Runs with PBEsol in SIESTA were used to locate the biaxial strain in the (11-20) plane at which the density of CsLaS2 (R-3m) equals 4.429 g/cm³ to within 0.007 g/cm³. The set of possible settings is fixed: -0.8, 0, +0.8 and +1.6 %.

Starting at −0.8 %, the result is 4.479 g/cm³.

So far the value is too high. The next setting follows from the fact that stretching a crystal usually lowers its density, which points to 0 %. Its result is 4.432 g/cm³. That is within the tolerance, so the search stops here.